This memo tracks a search through 16 crystals that contain zinc for an elastic constant C33 of 251.7 GPa, within 9.0 GPa. Each candidate is run separately with PBE in the unnamed code. We already have the mean nearest-neighbour distance of every candidate from earlier calculations. The table sums it up.

| candidate | mean nearest-neighbour distance (Å) |
|---|---|
| Zn3Hg3TeSe3S2 (P31m) | 2.5002 |
| MgZn3O4 (P3m1) | 1.9967 |
| ZnBe3O4 (I-42m) | 1.7083 |
| Zn2AlGaIn2O8 (R3m) | 1.9861 |
| ZnAgPt2 (P4/mmm) | 2.7114 |
| MgZnO2 (P-4m2) | 1.9913 |
| ZnBe3Se3S (R3m) | 2.2195 |
| Mg3ZnHg2S6 (P3m1) | 2.4644 |
| Zn3CdSe2S2 (P3m1) | 2.4414 |
| Mg2Zn3Te3Se2 (R3m) | 2.6277 |
| CaZnAsI (R3m) | 2.7892 |
| MgZnCdTe3 (P3m1) | 2.7592 |
| ZnSnP2 (I-42d) | 2.4371 |
| ZnHgTeS (P-4m2) | 2.5625 |
| LaZnSbS (P4/nmm) | 2.8091 |
| LaZnPt2 (P4/mmm) | 2.8447 |

Earlier work on crystals that contain zinc gives a useful rule of thumb: larger mean nearest-neighbour distance, mostly lower elastic constant C33. That is what steers the next pick. Starting with Mg3ZnHg2S6, we get an elastic constant C33 of 92.6 GPa. Too low. Next is ZnBe3O4, whose mean nearest-neighbour distance is smaller at 1.7083 Å, and it gives 255.6 GPa. This crystal fits the requirement, which wraps up the search after two runs.